Controlling the minimum direct gap of GaSb (wurtzite) with the thickness of a film with (10-10) faces

For GaSb (wurtzite), we look for the thickness of a film with (10-10) faces that brings the minimum direct gap to 0.542 eV, allowing a tolerance of 0.020 eV. Each run is a PBEsol calculation in VASP. Calculations can be run only at the settings 3.7, 7.5, 11.2 and 14.9 Å.

A first run at 7.5 Å gives a value of 0.626 eV. This is too high, and a single run does not tell us which way to go, so we make a second run at 14.9 Å. It gives 0.549 eV. This is within the tolerance, so the search ends here.